For Ru (hcp), we seek the biaxial strain in the (11-20) plane at which the density comes to 13.178 g/cm³ within 0.030 g/cm³, using PBEsol calculations in VASP 6.6.1. Calculations are available only at -3.6, -2.4, -1.2 and 0 %, so the answer must be chosen from these settings.

A first calculation at 0 % yields 12.607 g/cm³. The value so far is too low. Since stretching a crystal usually lowers its density, the next run uses -2.4 %, which gives 13.012 g/cm³.

From a linear estimate based on the last two runs, the target should lie near -3.4 %. The run at -3.6 %, the nearest available setting, gives 13.190 g/cm³. With this result inside the tolerance, the search stops.

A complete list of the runs, in the order they were made, appears in the table below.

```
strain (%)  density (g/cm³)
0                    12.607
-2.4                 13.012
-3.6                 13.190
```